# Mean nearest-neighbour distance of Li3P (P6_3/mmc) as a function of biaxial strain in the (11-20) plane

This experiment determines, with PBE in VASP, the biaxial strain in the (11-20) plane at which Li3P (P6_3/mmc) has a mean nearest-neighbour distance within 0.001 Å of 2.462 Å. Calculations can be carried out at the following settings only: -0.5, 0, +0.5 and +1 %.

At 0 % the first result is 2.473 Å. The current result is too high. It is known that stretching a crystal usually moves its atoms apart, so the search moves to -0.5 %, where the value is 2.462 Å. This is within the tolerance, and the search ends.